### Finding the share of Cu replaced by Au that gives ZnCu3 (P-6m2) a chosen lattice parameter c

The aim is to find the share of Cu replaced by Au at which ZnCu3 (P-6m2) has a lattice parameter c of 9.11 Å, within 0.03 Å. Method: PBE in VASP 6.6.1. The search is limited to 0, 22.2, 44.4, 77.8 and 100 %, as runs at other settings are not possible.

The first run, at 22.2 %, gives 8.66 Å. This falls short of the target. To find the direction, a second run is made at 44.4 %. The result is 8.69 Å. The step helped but not enough. Going further, to 100 %, gives 9.10 Å. The result lies within the tolerance, so no further run is needed.